**Finding the share of Cu replaced by Ag that gives ScHfCu2 (P4/mmm) the lattice parameter a we want**

Suppose we want the lattice parameter a of ScHfCu2 (P4/mmm) to be 3.200 Å, give or take 0.004 Å. What share of Cu replaced by Ag is needed? Calculations with PBEsol, using VASP 6.6.1, will tell us. Each calculation has to use one of the settings listed here: 0, 25, 75 and 100 %.

At 75 %, the first run comes out at 3.253 Å. This is above the target. To see which way to move, we need a second run, so we try 100 % and get 3.288 Å. The last two runs define a straight line, which crosses the target near 37 %. The closest setting on offer is 25 %. It gives 3.231 Å. We are getting closer, but not yet there. Going further, to 0 %, gives 3.198 Å. The result is close enough to the target value of 3.200 Å, so no further runs are needed.